Goal: find the share of Mo replaced by W at which MoPBr (single layer) has a band gap of 0.271 eV (±0.006 eV). All runs used PBE in VASP 6.6.1. Runs are only available at 0, 25, 50, 75 and 100 %.

First run at 50 %, result 0.293 eV. That is too high, and one run doesn't tell which way to go, so I tried 75 %: 0.324 eV. Drawing a straight line through the last two results gives about 32 %. At 25 %, the closest setting, the result is 0.269 eV. That meets the target of 0.271 eV within the tolerance, so no further runs are needed.

The table lists every run from above in the order it was made.

| share replaced (%) | band gap (eV) |
|---|---|
| 50 | 0.293 |
| 75 | 0.324 |
| 25 | 0.269 |